Which of these 11 films with (0001) faces has a surface energy of 0.91 J/m², within 0.06 J/m²? We'll check them one by one, using PET-OMAD-S in UPET 0.3.1.

The table below shows the mean nearest-neighbour distance for each candidate. We have these from earlier calculations.

```
candidate       crystal structure    film  mean nearest-neighbour distance (Å)
Mg3Au(0001)              P6_3/mmc  12.9 Å                               2.7360
WPb2(0001)                 P6_222  10.2 Å                               2.8441
BaSn3(0001)              P6_3/mmc   5.4 Å                               3.1958
Ir3W(0001)               P6_3/mmc   4.4 Å                               2.5622
SrIn3(0001)              P6_3/mmc  10.0 Å                               3.1983
YOF(0001)                    R-3m  18.8 Å                               2.2941
NaMo3Se3(0001)             P6_3/m   9.0 Å                               2.6252
TaSiGe(0001)               P3_212   8.9 Å                               2.5906
Li5Sn2(0001)                 R-3m  19.8 Å                               2.7682
Nb3Te4(0001)               P6_3/m   7.3 Å                               2.7086
TaGe2(0001)                P6_222   9.0 Å                               2.6301
```

In films with (0001) faces, earlier results link the two the other way round. A larger mean nearest-neighbour distance mostly means a lower surface energy. We let that steer the choice.

First candidate: Ir3W(0001). Result: 2.58 J/m². That's above the target. We go for a larger mean nearest-neighbour distance: SrIn3(0001), with 3.1983 Å. Result: 0.55 J/m². That's below the target. We go for a smaller mean nearest-neighbour distance: BaSn3(0001), with 3.1958 Å. Result: 0.36 J/m². The result for BaSn3(0001) moved away from the target. That goes against the rule of thumb. So the mean nearest-neighbour distance isn't all that counts. We keep going. To bring the value up, I turned to a crystal with a smaller mean nearest-neighbour distance. That was WPb2(0001), at 2.8441 Å, which gave 0.53 J/m². The value is too low, so we move to a smaller mean nearest-neighbour distance. We take Nb3Te4(0001) (2.7086 Å) and get 0.88 J/m². That is close enough to 0.91 J/m². We are done after five runs.